The question was which of 15 crystals of three elements has a band gap of 0.84 eV, within 0.10 eV. We calculated the band gap for one candidate at a time with PBE+D3 in CP2K. Earlier calculations had given the formation energy for every candidate, as shown in the following table.

```
candidate  structure  formation energy (eV/atom)
LaAgO2          R-3m                       -2.22
LiBrO3           R3m                       -0.52
Ga3As2P         P3m1                       -0.39
KIO3             R3m                       -0.86
Hg3SeS2           C2                       -0.20
GaAlP2        P4/mmm                       -0.23
Ca2InGe         Fmmm                       -0.58
BaSiGe           R3m                       -0.35
GaInS2        P6_3mc                       -0.68
Mg2CdAs2       P-4m2                       -0.38
Ag2TeSe         R-3m                       -0.04
LiGaS2         P-3m1                       -1.03
K3HI2         P4/mmm                       -1.15
Ga2BiN3         Imm2                        0.02
Mg2CdP2        P-4m2                       -0.35
```

We used a trend from earlier results for crystals of three elements: those with a higher formation energy mostly have a smaller band gap.

1. First calculated was Mg2CdAs2, with a band gap of 0.00 eV.
2. The value was below the target. We moved to a lower formation energy and took GaInS2 (-0.68 eV/atom), which gave 0.81 eV.

The result was within the tolerance, and the search ended with this crystal.